Target: a mean nearest-neighbour distance of 2.506 Å for PtSe2 (single layer), within 0.002 Å. Variable: biaxial strain in its plane. Method: PET-OMAD-S in UPET 0.3.1. For this search, runs are limited to 0, +1.2, +2.4 and +4.8 %.

Run 1 is made at 0 %. Result: 2.497 Å. +1.2 % is chosen next because the value so far is too low and stretching a crystal usually moves its atoms apart. It gives 2.505 Å. The result matches 2.506 Å within the tolerance. The search ends here.